### Searching crystals that contain praseodymium for a target density of states near the Fermi level

Among 12 crystals that contain praseodymium, we are looking for a density of states near the Fermi level of 1.790 states/eV per atom, within 0.070 states/eV per atom, calculating one candidate after another with PBEsol in VASP 6.6.1.

The table below collects the mean nearest-neighbour distance of each candidate, taken from earlier calculations.

\begin{tabular}{lrr}
\hline
candidate & structure & mean nearest-neighbour distance (Å) \\
\hline
PrMnCoSi2 & I-4m2 & 2.4287 \\
PrB6 & Pm-3m & 1.8296 \\
PrCdAu2 & Heusler & 3.0236 \\
PrAl2Au2 & P4/nmm & 2.6848 \\
Pr2SnPb2 & P4/mbm & 3.1094 \\
Pr2MgSnO6 & P4/mmm & 2.0971 \\
PrPt3 & Cu3Au type & 2.9008 \\
Pr2TiCoO6 & Fm-3m & 2.0449 \\
PrN & rock salt & 2.4876 \\
Pr2MnN2Cl2 & I4/mmm & 2.3500 \\
Pr2Ge2Sn & P4/mbm & 2.7968 \\
PrAl3Cu & I4mm & 2.5342 \\
\hline
\end{tabular}

Earlier results for crystals that contain praseodymium show that those with a larger mean nearest-neighbour distance mostly have a higher density of states near the Fermi level. We use this to guide the choice. First up is PrAl2Au2, with a density of states near the Fermi level of 3.025 states/eV per atom. To bring the value down to the target, we chose a crystal with a smaller mean nearest-neighbour distance, namely Pr2MgSnO6 at 2.0971 Å. The result is 1.757 states/eV per atom. This crystal meets the target of 1.790 states/eV per atom, which completes the search.